Among 9 crystals that contain barium, we look for one with a maximum zone-centre phonon frequency without LO shift of 166 cm⁻¹, to within 40 cm⁻¹. Calculations use r2SCAN in GPAW 26.7.0, one candidate per run. We start from the bulk modulus of each candidate, known from earlier calculations:

\begin{tabular}{lrr}
\hline
candidate & structure & bulk modulus (GPa) \\
\hline
BaGaGeH & P3m1 & 49.1 \\
BaHg & CsCl type & 26.5 \\
BaS & rock salt & 44.7 \\
BaB6 & Pm-3m & 150.0 \\
BaO & rock salt & 75.2 \\
BaSe & rock salt & 38.9 \\
BaCd2P2 & P-3m1 & 56.7 \\
BaTe & rock salt & 30.5 \\
Ba2Si & antifluorite & 22.6 \\
\hline
\end{tabular}

Among crystals that contain barium, a higher bulk modulus has mostly gone with a higher maximum zone-centre phonon frequency without LO shift in earlier results, and this guides which candidate we try.

We start with BaSe. Its maximum zone-centre phonon frequency without LO shift comes out as 108 cm⁻¹. The result is below the target, which points to a crystal with a higher bulk modulus. For BaS, with a bulk modulus of 44.7 GPa, the value obtained is 148 cm⁻¹. This crystal meets the target, and the search ends after two runs.